We determine the pressure at which the density of BeSO4 (I-4) reaches 2.788 g/cm³ within 0.020 g/cm³, using PET-MAD-S 1.6 calculations in UPET. Runs are available at 0, 1.5, 3 and 4.5 GPa and at no intermediate values.

We start at 0 GPa and obtain 2.497 g/cm³. Because pressure raises the density, a result that is too low points to 1.5 GPa as the next setting. This run gives 2.607 g/cm³. A straight line through the last two runs reaches the target near 4.0 GPa. The nearest available setting, 4.5 GPa, gives 2.798 g/cm³. This value is within the tolerance, and the search stops here after three runs.